**Shear modulus across crystals of three elements: progress toward a match**

We set out to find which of 13 crystals of three elements has a shear modulus of 74.15 GPa, within 0.70 GPa, calculating the shear modulus with MEAM in LAMMPS for one candidate at a time. For each of the candidates, the volume per atom is available from previous calculations, as shown below.

\begin{tabular}{lr}
\hline
candidate & volume per atom (Å³) \\
\hline
MnCo2Ni (P4mm) & 11.252 \\
MnFe2Co (Imm2) & 11.710 \\
Mn3Co3Ni4 (P4mm) & 11.385 \\
MnFe2Ni3 (P4/mmm) & 11.564 \\
MnCoNi6 (Amm2) & 11.113 \\
Fe2CoNi (I-4m2) & 11.480 \\
Fe2CoNi2 (P4/m) & 11.376 \\
Fe3CoNi8 (Pmmm) & 11.237 \\
MnFeCo6 (Pmm2) & 11.239 \\
MnCo2Ni (Pmma) & 11.216 \\
MnFeNi2 (Pmmm) & 11.600 \\
FeCoNi6 (Pmm2) & 11.142 \\
Mn2FeCo5 (I4/mmm) & 11.347 \\
\hline
\end{tabular}

For crystals of three elements, previous results indicate that the shear modulus tends to be lower where the volume per atom is larger, and the choice of the next candidate followed this trend.

We began with Mn3Co3Ni4 and obtained a shear modulus of 70.73 GPa.

This is too low, so we turned next to a crystal with a smaller volume per atom, namely Mn2FeCo5, whose volume per atom is 11.347 Å³. It gave 45.98 GPa.

The calculation for Mn2FeCo5 did not follow the rule of thumb and led away from the target, so the volume per atom cannot be the whole story. We pressed on with the remaining candidates. With the value below the target, we moved to FeCoNi6, whose volume per atom of 11.142 Å³ is smaller, and found 84.52 GPa.

The last two results, joined by a straight line, suggest a volume per atom of about 11.197 Å³. The nearest remaining candidate is MnCo2Ni (Pmma) (11.216 Å³), for which we found 74.21 GPa.

This is the crystal that was sought, so the search ended here after four runs.